Matching a wanted electron affinity within films that contain scandium

This part records a search among 10 films that contain scandium for an electron affinity of 2.802 eV, within 0.100 eV. Each candidate was calculated on its own with PBEsol in VASP. Here are the candidates with their mean nearest-neighbour distance, as found in earlier calculations:

| candidate | crystal structure | film | mean nearest-neighbour distance (Å) |
|---|---|---|---|
| ScAl5O9(0001) | – | 13 Å, Sc at the surface | 1.851 |
| YScIn2N4(11-20) | – | 7 Å, Y at the surface | 2.099 |
| Sc2GaN3(001) | I4/mmm | 13.2 Å | 2.117 |
| YSc2InN4(010) | C2/m | 8.2 Å | 2.151 |
| Sc2Ge2Te3Se2(010) | Cm | 8.5 Å | 2.679 |
| Sc2AlN3(001) | Immm | 18.3 Å | 2.095 |
| ScTaN2(11-20) | P6_3/mmc | 6.1 Å | 2.063 |
| Y2ScN3(001) | – | 15 Å, Sc at the surface | 2.270 |
| ScAlInN3(11-20) | P3m1 | 9.4 Å | 2.055 |
| ScOF(010) | P2_1/c | 10.2 Å | 2.019 |

The choice of candidates follows earlier results for films that contain scandium: there, those whose mean nearest-neighbour distance is larger mostly have an electron affinity that is larger as well.

The search began with ScAl5O9(0001), which gave an electron affinity of 1.013 eV.

The value lies below the target, so I went on to YSc2InN4(010), whose mean nearest-neighbour distance is larger (2.151 Å). It gave 2.855 eV.

This crystal is the one I was looking for, so the search ends here.